We have been determining, by calculation with SevenNet-0 in SevenNet, which strain along [0001] under uniaxial stress gives SiC (P3m1) a uniaxial stress of 3.8 GPa to within 0.8 GPa. Only the settings -2, -1, +1 and +2 % were available for runs, and no values between them have been computed.

The first run, at -2 %, gave -7.9 GPa. The value obtained so far was too low, and since more stretching needs more tensile stress, the search moved to -1 %, which gave -3.9 GPa. Following a straight line through the previous two results, we expected to meet the target at about +0.9 %. The closest available setting, +1 %, gave 3.8 GPa. Since this is within the tolerance, the search was complete.

The table below lists all runs described so far, in the order in which they were made.

| strain (%) | uniaxial stress (GPa) |
|---|---|
| -2 | -7.9 |
| -1 | -3.9 |
| 1 | 3.8 |